Worked solution: a target density among crystals of space group Cmcm

The task is to pick from 13 crystals of space group Cmcm one whose density is 12.723 g/cm³, to within 0.400 g/cm³. I run r2SCAN calculations in the unnamed plane-wave code for one candidate after another.

For every candidate the mean atomic mass is known beforehand:

| candidate | mean atomic mass (u) |
|---|---|
| Cs2PbO3 | 86.8 |
| KSn | 78.9 |
| YBiSeO2 | 81.8 |
| FePbO2 | 73.8 |
| Ta3Ru | 161.0 |
| MgAu2P | 112.3 |
| TaGe | 126.8 |
| ZrNi | 75.0 |
| Li2Mg | 12.7 |
| ScBiSeO2 | 73.0 |
| Cu2Se | 68.7 |
| TiSi2 | 34.7 |
| Ti3N2O3 | 27.5 |

In earlier results for crystals of space group Cmcm, the density is mostly higher when the mean atomic mass is higher. This tells me which candidate to try.

I begin with TiSi2 and get a density of 4.066 g/cm³. Too low. I move to a higher mean atomic mass and choose MgAu2P (112.3 u), which gives 10.062 g/cm³. I draw a straight line through the last two results. It meets the target at a mean atomic mass near 146.7 u, so I take Ta3Ru, with 161.0 u, and get 15.994 g/cm³. A linear estimate from the last two results gives a mean atomic mass of about 134.1 u. The closest remaining candidate is TaGe (126.8 u), which yields 12.591 g/cm³. This is the crystal I was looking for, found after four runs.